The task is to find which of 12 crystals with the rock-salt structure has a volume per atom of 23.1 Å³, to within 0.7 Å³. The volume per atom is calculated for one candidate at a time with PBE in VASP. The candidates and their known mean atomic masses are listed below.

```
candidate  mean atomic mass (u)
InN                       64.41
LaP                       84.94
CdTe                     120.00
CdS                       72.23
TiB                       29.34
HoSe                     121.95
SiSn                      73.40
NiH                       29.85
CdO                       64.20
SrSe                      83.30
CdSe                      95.69
LuS                      103.52
```

Past results for crystals with the rock-salt structure suggest that a higher mean atomic mass mostly means a larger volume per atom, and this is used to guide the search.

1. TiB was calculated first and gives 11.6 Å³.
2. Next comes SiSn, chosen for its higher mean atomic mass of 73.40 u because the last result was too low, and it yields 22.6 Å³.

This is the crystal sought, and the search ends after two runs.